Among 11 crystals that contain antimony, the aim is to find one whose effective electron mass is 0.273 mₑ, within 0.010 mₑ. Each candidate is calculated in turn with PBE+D3(BJ) using SIESTA 5.4.2. The following values of band gap come from earlier calculations on the candidates.

| candidate | structure | band gap (eV) |
|---|---|---|
| Ga4SbAsP2 | P-42m | 0.315 |
| Al5Ga3SbP7 | Cm | 0.480 |
| Rb2Mg2BiSb | P4mm | 0.813 |
| Al6Sb3As2P | P31m | 0.384 |
| BiSbSe2I2 | P2_1/m | 1.244 |
| Al2Ga2SbAs3 | Cm | 0.764 |
| Ba2LaSbO6 | C2/m | 3.315 |
| InBSbP | R3m | 0.574 |
| Al2Ga2InSb5 | Imm2 | 0.362 |
| AlGa7SbP7 | Cm | 0.429 |
| Al2SbAs | P3m1 | 0.405 |

In earlier results for crystals that contain antimony, band gap and effective electron mass have mostly risen together, a larger band gap going with a larger effective electron mass. This helps decide which candidate to try. The first candidate is Al2SbAs, with an effective electron mass of 0.107 mₑ. The value falls short of the target. Next is BiSbSe2I2, which has a larger band gap (1.244 eV), and it gives 0.271 mₑ. Since the value is within the tolerance, this crystal is the answer, and no further crystals need to be checked.